Which of 9 crystals that contain hafnium has a transverse speed of sound of 1.968 km/s, within 0.050 km/s? We calculate the transverse speed of sound with PET-OMat-S in UPET, one candidate at a time. From earlier calculations, the candidates have the following mean nearest-neighbour distances:

```
candidate   structure  mean nearest-neighbour distance (Å)
Hf4CdPt          C2/m                               2.9421
ZrHfCo4Si4       Cmmm                               2.3687
HfNiIr2Si4         Pm                               2.3860
Hf2Ta3CN4          Cm                               2.1890
Hf2TaSi2       P4/mbm                               2.5773
HfZn        CsCl type                               2.8588
HfTaCrN3         P3m1                               2.1515
HfW2N3           P2/m                               2.1721
HfInFeCo        F-43m                               2.6974
```

The choice follows a trend seen in earlier results for crystals that contain hafnium. Those with a larger mean nearest-neighbour distance mostly have a lower transverse speed of sound.

We start with ZrHfCo4Si4. Its transverse speed of sound comes out as 3.596 km/s.

The result exceeds the target. We move to a larger mean nearest-neighbour distance and pick Hf4CdPt (2.9421 Å), which gives 1.837 km/s.

A linear estimate points to a mean nearest-neighbour distance of roughly 2.8994 Å. The closest remaining candidate is HfZn, with 2.8588 Å. It yields 1.932 km/s.

The result matches the target of 1.968 km/s within the tolerance. This is the crystal the search looks for.